Finding the biaxial strain in the (0001) plane that gives SiC (wurtzite) the wanted maximum zone-centre phonon frequency without LO shift

The question here is at which biaxial strain in the (0001) plane the maximum zone-centre phonon frequency without LO shift of SiC (wurtzite) reaches 1029 cm⁻¹, within 2 cm⁻¹. We answer it with Vashishta calculations in LAMMPS. Runs can only be done at the following settings: -1.5, -0.75, 0, +0.75 and +1.5 %.

The first result, at −0.75 %, is 1018 cm⁻¹.

That falls short of the target. To see which way to go we need a second run, at +0.75 %, and it gives 1001 cm⁻¹.

A linear estimate based on the last two runs lands at about −1.72 %. The run at the nearest setting, −1.5 %, gives 1028 cm⁻¹.

The target of 1029 cm⁻¹ is met within the tolerance, and the search ends here.